### Finding the pressure that gives ScN (rock salt) its wanted lattice parameter a

The task: find the pressure that gives ScN (rock salt) a lattice parameter a of 4.4539 Å, within 0.0020 Å. We use PET-OMAD-S in UPET 0.3.1. Only the settings 0, 1.5, 3 and 6 GPa are available for a run, and the search stays within them.

The first run, at 0 GPa, gives 4.4662 Å. At this point the value is too high. The next run uses 1.5 GPa, because pressure usually shortens the lattice parameters, and it gives 4.4546 Å. This lies within the tolerance, so the search stops after two runs.